This workflow looks for the biaxial strain in the (001) plane that brings the mean nearest-neighbour distance of AlN (rock salt) to 1.9950 Å, allowing a deviation of 0.0040 Å, and answers the question with r2SCAN calculations in the unnamed code. Runs are possible only at the following settings: -3.6, -2.4, -1.2 and 0 %.

The initial run is made at -2.4 % and returns 1.9704 Å. It is known that stretching a crystal usually moves its atoms apart. With the value so far too low, the workflow continues on the side this indicates and calculates 0 %, which yields 2.0189 Å. The linear estimate from the last two runs is about -1.2 %. Taking the nearest available setting, -1.2 %, the calculation gives 1.9946 Å. The result is within the tolerance, so the workflow accepts it and stops the search.